Search over biaxial strain in the (001) plane for a target strain normal to the plane in AuO2 (Fmmm)

The question was at which biaxial strain in the (001) plane the strain normal to the plane of AuO2 (Fmmm) reaches −3.33 %, within 0.30 %. We answered it with r2SCAN+rVV10 calculations in VASP 6.6.1. Only the settings -3, -1.5, +1.5 and +3 % were available for the runs.

The search began at −1.5 %. The result was 1.51 %. Because a crystal that is stretched in a plane usually gets thinner across it and the last result was too high, the next setting followed directly: +1.5 %. Its run gave −1.49 %.

A linear estimate from the last two runs gave about +3.3 %. At +3 %, the nearest available setting, the result was −3.17 %. The value was within the tolerance, so we stopped after three runs.